At which biaxial strain in the (100) plane does HfO2 (P2_1/c) attain an effective electron mass of 1.516 mₑ (tolerance 0.006 mₑ)? This is addressed with LDA (VWN) calculations performed in FLEUR. The calculations used structures relaxed at the PBE level. Calculations are available only at the following settings: -1.5, -1, -0.5 and 0 %.

The first run, at 0 %, gives 1.390 mₑ. With the first result, obtained at the end of the range, lying below the target, the remaining candidates all lie on one side. −0.5 % follows and yields 1.452 mₑ. From a straight line through the last two runs, the target lies at about −1.02 %. The run at −1 %, the closest available setting, gives 1.480 mₑ. A straight line through the last two runs reaches the target at about −1.64 %. The nearest available setting, −1.5 %, gives 1.513 mₑ. This lies within the tolerance, and the search ends.